Strain along [001] under uniaxial stress as a control on the volume per atom of ZnCdSn2O6 (Cm)

We ask at which strain along [001] under uniaxial stress the volume per atom of ZnCdSn2O6 (Cm) reaches 13.774 Å³, within 0.010 Å³, and answer this with SevenNet-l3i5 calculations in SevenNet 0.13.0. It should be kept in mind that the calculations were restricted to -2.25, -1.5, -0.75 and 0 %.

The search opens with a run at 0 %, which gives 13.979 Å³.

The current value is too high, and the physics offers a clear guide here: stretching a crystal usually gives it more volume. Following this, the search turns to -1.5 %, where the value is 13.837 Å³.

A linear estimate from the last two results places the target near -2.17 %. We therefore run at -2.25 %, the closest available setting, and obtain 13.769 Å³.

This meets the target of 13.774 Å³ within the tolerance, which concludes the search after three runs.